Finding the biaxial strain in the (0001) plane at which HfSnSe4 (P-3m1) reaches a target in-plane stress

For HfSnSe4 (P-3m1), the biaxial strain in the (0001) plane is sought at which the in-plane stress equals -1.11 GPa to within 0.20 GPa. The runs use PBE+D3(BJ) in VASP 6.6.1. Calculations can be done at -1.6, -0.8, +0.8 and +1.6 % and at no other setting.

The first value, obtained at -1.6 %, is -2.30 GPa. It is known that more stretching needs more tensile stress. With the current value too low, the search continues at +0.8 %, which yields 1.03 GPa.

A straight line through the last two runs reaches the target at about -0.74 %. The nearest setting available is -0.8 %, which gives -1.11 GPa. This agrees with -1.11 GPa to within the tolerance, and the search is complete.